## Picking a crystal by its shear modulus from crystals that contain manganese

The task: among 11 crystals that contain manganese, find one with a shear modulus of 75.01 GPa, within 4.00 GPa. Each candidate takes a PET-OMat-S calculation in UPET 0.3.1, run one after another.

Here is the mean nearest-neighbour distance of each candidate, as found in earlier calculations.

| candidate | structure | mean nearest-neighbour distance (Å) |
|---|---|---|
| Mn2AlSb | P2_1 | 2.56 |
| MnCuTe2 | P-3m1 | 2.80 |
| MnFePdPt | Pmmm | 2.69 |
| HfMnP | P4/nmm | 2.48 |
| MnRu | CsCl type | 2.59 |
| MnNiB2P2 | Pm | 2.01 |
| LaMnCo | Imma | 2.73 |
| MnMo | CsCl type | 2.59 |
| Mn2Fe5Ni | Amm2 | 2.44 |
| MnCdTe2 | P-3m1 | 2.95 |
| MnRhBiAs | P3m1 | 2.60 |

We can use a trend from earlier results: in crystals that contain manganese, a larger mean nearest-neighbour distance usually comes with a lower shear modulus.

1. Starting with LaMnCo, we get a shear modulus of 20.28 GPa.
2. That is too low, so the next crystal should have a smaller mean nearest-neighbour distance: Mn2Fe5Ni, with 2.44 Å. It gives 64.53 GPa.
3. Too low. We pick a crystal with a smaller mean nearest-neighbour distance, MnNiB2P2 (2.01 Å), and get 85.61 GPa.

After three runs, we stop. The results and the search rule point to a mean nearest-neighbour distance between 2.01 Å and 2.44 Å for the wanted crystal. No candidate left untried has a value there. The nearest we found was 64.53 GPa, for Mn2Fe5Ni.